### Screening films with (11-20) faces by electron affinity

16 films with (11-20) faces are candidates. Target electron affinity: 4.220 eV, within 0.100 eV. Each is calculated in turn with HSE06@PBE in GPAW 26.7.0. Geometries come from an earlier relaxation with r2SCAN. Band gap for each candidate, from earlier calculations:

| candidate | crystal structure | film | band gap (eV) |
|---|---|---|---|
| Mg2PCl(11-20) | P-6m2 | 11.2 Å | 2.37 |
| La2SO2(11-20) | P-3m1 | 4.0 Å | 3.91 |
| Al2AsP(11-20) | R3m | 5.9 Å | 1.05 |
| AlInAsP(11-20) | P3m1 | 6.2 Å | 1.81 |
| GaBP2(11-20) | R3m | 7.1 Å | 1.51 |
| AlGaAsP(11-20) | P3m1 | 5.9 Å | 1.71 |
| MgSiN2(11-20) | R-3m | 8.5 Å | 3.65 |
| ZnCd2TeSe2(11-20) | P3m1 | 4.4 Å | 2.78 |
| Al2GaAs2P(11-20) | P3m1 | 4.0 Å | 2.69 |
| ZnCdTe2(11-20) | P3m1 | 4.4 Å | 3.19 |
| Na2PdC2(11-20) | P-3m1 | 4.5 Å | 2.02 |
| ZnCdTeSe(11-20) | R3m | 4.3 Å | 2.87 |
| HfSiC2(11-20) | P3m1 | 6.7 Å | 1.93 |
| HgPbS2(11-20) | R3m | 4.1 Å | 2.73 |
| AlSb(11-20) | wurtzite | 13.0 Å | 1.60 |
| MgBeHgS3(11-20) | P3m1 | 3.9 Å | 3.49 |

Among films with (11-20) faces, a larger band gap has mostly gone with a smaller electron affinity in earlier results. The choice follows this.

AlSb(11-20) first: 3.602 eV. That is too low, so the next candidate has a smaller band gap: Al2AsP(11-20), with 1.05 eV. It gives 4.812 eV. By a straight line through the last two points, the target lies near 1.32 eV in band gap. GaBP2(11-20) (1.51 eV) is nearest and gives 4.274 eV. That meets the target. The search ends with this crystal after three runs.